The question is which of 12 crystals that contain silicon reaches a minimum direct gap of 6.1 eV, within 0.2 eV. I compute the candidates one by one with LC-ωPBE in VASP. The calculations start from structures previously relaxed with r2SCAN. The table gives the known mean atomic mass of each candidate.

| candidate | mean atomic mass (u) |
|---|---|
| ZrSi3C4 (Amm2) | 27.9 |
| ZrSiO4 (I4_1/amd) | 30.6 |
| SiC (P6_3mc) | 20.0 |
| SiPbO3 (cubic perovskite) | 56.7 |
| ZnSiP2 (P-4m2) | 38.9 |
| SiTe2 (I-42d) | 94.4 |
| SiC (zinc blende) | 20.0 |
| SiC (R3m) | 20.0 |
| SiSe2 (I-42d) | 62.0 |
| TiSi3C4 (Amm2) | 22.5 |
| Cu2SiSe3 (Cc) | 65.3 |
| SiS2 (I-42d) | 30.7 |

Among crystals that contain silicon, those with a higher mean atomic mass have mostly shown a smaller minimum direct gap in earlier results. I relied on this when selecting candidates. The first candidate is TiSi3C4, with a minimum direct gap of 7.5 eV. That is too high, so I take a crystal with a higher mean atomic mass next: SiS2, with 30.7 u. It gives 9.3 eV. The result for SiS2 moved away from the target, against the rule of thumb, so the mean atomic mass is not all that counts. I continue the search. To bring the value down, I pick Cu2SiSe3, with a higher mean atomic mass (65.3 u), and get 6.2 eV. This crystal meets the target of 6.1 eV, which ends the search.